### Control of density in Bi3Te2Se (P3m1) by biaxial strain in the (0001) plane

The aim is to find the biaxial strain in the (0001) plane that brings the density of Bi3Te2Se (P3m1) to 8.250 g/cm³ with a tolerance of 0.008 g/cm³. Calculations are carried out at the PBE+D3(BJ) level in VASP. Runs are available exclusively at -1, -0.5, 0, +0.5 and +1 %, and no intermediate settings were examined.

At +1 %, the first run returns 8.232 g/cm³. The result to date is too low. It is established that stretching a crystal usually lowers its density, so the search continues with 0 %, for which a value of 8.306 g/cm³ is obtained.

The target lies between the results at 0 % and +1 %, so the next run is at +0.5 %, which yields 8.270 g/cm³. No admissible setting is found: +0.5 % and +1 % are neighbouring settings whose results bracket 8.250 g/cm³, but neither lies within the tolerance. The nearest result, 8.232 g/cm³, is obtained with +1 %, and a straight line between the two results reaches the target at about +0.76 %.